Which pressure gives MgHf2O5 (Cmcm) a density of 7.05 g/cm³, within 0.02 g/cm³? Calculations with MACE-MPA-0 in MACE will tell us. Here the choice is fixed in advance: a run is possible at 0, 2.5, 5 and 7.5 GPa and at no other setting.

We start at 5 GPa and get 7.31 g/cm³. So far the result is too high. We know that pressure raises the density. That points us to 0 GPa, which comes out at 7.06 g/cm³. Here the result is inside the tolerance, and the search is done after two runs.